**Screening films that contain hafnium by density of states near the Fermi level**

The question is which of the 9 films that contain hafnium reaches a density of states near the Fermi level of 0.935 states/eV per atom within 0.030 states/eV per atom. Each candidate gets its own calculation with PBEsol in the unnamed code.

Earlier calculations provide the mean nearest-neighbour distance of every candidate. The table shows them.

```
candidate         crystal structure                    film  mean nearest-neighbour distance (Å)
Hf10Ag2Pd3(100)                   –  8 Å, Ag at the surface                                 2.83
Hf2Pd(100)                   I4/mmm                   6.5 Å                                 2.72
ZrHfSi2(010)                 P2_1/m                   3.8 Å                                 2.56
HfRh3(111)               Cu3Au type                   6.7 Å                                 2.70
ZrHfTa2NbC5(010)               Imm2                   9.0 Å                                 2.17
HfTaC2(11-20)                  R-3m                   8.0 Å                                 2.16
ZrHfCO(11-20)                   R3m                   9.7 Å                                 2.20
HfPtGe2(100)                 Pmn2_1                   7.6 Å                                 2.59
HfTaNbC3(11-20)                P3m1                   6.4 Å                                 2.11
```

Among films that contain hafnium, those with a larger mean nearest-neighbour distance mostly have a higher density of states near the Fermi level. Earlier results show this. The search uses it. First comes ZrHfTa2NbC5(010), with a density of states near the Fermi level of 0.250 states/eV per atom. The result is below the target, so a crystal with a larger mean nearest-neighbour distance comes next. This is Hf2Pd(100), with 2.72 Å. Its result is 0.723 states/eV per atom. The result lies below the target. Next is Hf10Ag2Pd3(100), with a larger mean nearest-neighbour distance of 2.83 Å. It gives 1.000 states/eV per atom. The expected range for the mean nearest-neighbour distance is 2.72 Å to 2.83 Å. It follows from the results so far and the rule that guided the search. No untried candidate lies inside it. The closest result was Hf10Ag2Pd3(100)'s, at 1.000 states/eV per atom. The search ends here.